The task is to find which of 17 tin-doped crystals has a substitution energy of 1.58 eV, within 0.20 eV. The substitution energy is calculated for one candidate at a time, with PBEsol in VASP.

For each candidate, the change in volume per atom is already known from previous calculations. The table collects these values.

```
candidate	crystal structure	defect	change in volume (%)
C	Ia-3	Sn-doped, cell of 32 atoms	9.42
BaCu2AsP	I4mm	Sn-doped, cell of 25 atoms	1.40
Al2GaInSb4	Amm2	Sn-doped, cell of 32 atoms	1.93
AlIn5N6	Cm	Sn-doped, cell of 36 atoms	0.44
Al2SbAs	P3m1	Sn-doped, cell of 36 atoms	1.29
MnCuSb	I-4m2	Sn-doped, cell of 24 atoms	-0.38
TaNb3N4	P-6m2	Sn-doped, cell of 24 atoms	1.90
Si7Ge	P-43m	Sn-doped, cell of 32 atoms	1.46
AlGaPN	P3m1	Sn-doped, cell of 36 atoms	1.93
ZrTiPt2Si2	Pmn2_1	Sn-doped, cell of 24 atoms	2.76
AlInO3	R32	Sn-doped, cell of 40 atoms	0.85
GaN	Cmc2_1	Sn-doped, −1.2% biaxial strain in the (11-20) plane, cell of 32 atoms	1.70
Ga4In3P7	Cm	Sn-doped, cell of 28 atoms	0.94
GaAl3N4	P-42m	Sn-doped, −3% biaxial strain in the (001) plane, cell of 32 atoms	1.40
GaIn2P3	P3m1	Sn-doped, cell of 24 atoms	0.85
AlSb	zinc blende	Sn-doped, cell of 32 atoms	0.04
ScInO3	R3c	Sn-doped, cell of 40 atoms	0.58
```

For tin-doped crystals, earlier results link change in volume per atom and substitution energy. A higher value of one mostly comes with a higher value of the other. The choice of candidates follows this. Candidate 1 is Sn-doped Si7Ge, with a substitution energy of 0.51 eV. This is below the target. The next crystal is Sn-doped ZrTiPt2Si2, whose change in volume per atom of 2.76 % is larger. It gives 1.76 eV. The result matches the target of 1.58 eV within the tolerance. The search ends with this crystal.